Determination of the biaxial strain in the (0001) plane that yields a target mean nearest-neighbour distance in Hf3Ta2Se4S6 (P3m1)

The target is a mean nearest-neighbour distance of 2.544 Å for Hf3Ta2Se4S6 (P3m1), within 0.002 Å. The corresponding biaxial strain in the (0001) plane is located by a sequence of PBE+D3(BJ) calculations in VASP. The set of settings at which runs are possible is limited to -1.2, 0, +1.2 and +2.4 %.

The initial run is made at +2.4 % and yields 2.559 Å.

The current value is too high. It is known that stretching a crystal usually moves its atoms apart. The search therefore moves to 0 %, which yields 2.541 Å.

The target is enclosed by the runs at 0 % and +2.4 %. A run at +1.2 %, which lies between them, gives 2.550 Å.

The search ends without a suitable setting. Although 2.544 Å lies between the results for the adjacent settings 0 % and +1.2 %, both fall outside the tolerance. The nearer result is that for 0 %, 2.541 Å, and a straight line between the two reaches the target at about +0.4 %.